**Finding the pressure at which RuSi (CsCl type) reaches a chosen maximum zone-centre phonon frequency without LO shift**

For RuSi (CsCl type), we look for the pressure that brings the maximum zone-centre phonon frequency without LO shift to 224 cm⁻¹, allowing a tolerance of 2 cm⁻¹. Each run is a calculation with PBE in GPAW. We should keep in mind that runs can only be made at the following settings: 0, 3, 6 and 12 GPa.

Starting at 3 GPa, we find 234 cm⁻¹. That is too high, and from one run we cannot tell which way to go. So we try 0 GPa as well, which gives 224 cm⁻¹. This is within the tolerance, and the search is complete after two runs.